Sought is a crystal among 8 crystals that contain tin whose band gap is 0.62 eV (within 0.10 eV). Candidates are calculated one after the other with PBE, using the unnamed plane-wave code. Already available for all candidates is the mean atomic mass, as listed below.

```
candidate  structure  mean atomic mass (u)
SnS2            Pbcn                  60.9
Ge2SnTe2S         Cm                  91.9
Ge2SnN4           Cc                  45.7
VSnS4           Imma                  49.6
Si2SnO6         C222                  30.1
SnBi2Te4       I-4m2                 149.6
Si4GeSn3          P2                  67.6
CaSnO3           R-3                  41.4
```

Previous calculations on crystals that contain tin mostly show a smaller band gap for those with a higher mean atomic mass. The search was guided accordingly. The first candidate is CaSnO3, for which 2.94 eV is obtained. The value lies above the target, and a candidate with a higher mean atomic mass is taken: Si4GeSn3 (67.6 u), which gives 0.00 eV. Fitting a straight line to the last two results gives a mean atomic mass of about 62.1 u. So SnS2 is next, at 60.9 u. Its result is 0.00 eV. Too low a value is found, so the search moves to a lower mean atomic mass. For Ge2SnN4, with 45.7 u, 0.63 eV is obtained. This crystal matches the target of 0.62 eV within the tolerance and is taken as the result of the search.